At which share of Ti replaced by Hf does the mean nearest-neighbour distance of Ti3VO8 (C2/m) reach 1.955 Å, within 0.003 Å? We answer this with SevenNet-l3i5 calculations in SevenNet. Runs can be performed at 0, 33.3, 66.7 and 100 %, but not at any intermediate setting.

Our first run is at 66.7 % and gives 1.982 Å. This is too high, and one run does not show which way to go, so we try 100 %, which gives 2.020 Å. Fitting a straight line to the last two runs gives about 43 %. Running at 33.3 %, the nearest setting, yields 1.966 Å. The last step went the right way but not far enough, so we go on to 0 %, which gives 1.954 Å. This is within the tolerance, so the search ends here after four runs. Between the calculated points, a value of exactly 1.955 Å corresponds to about 2.8 %.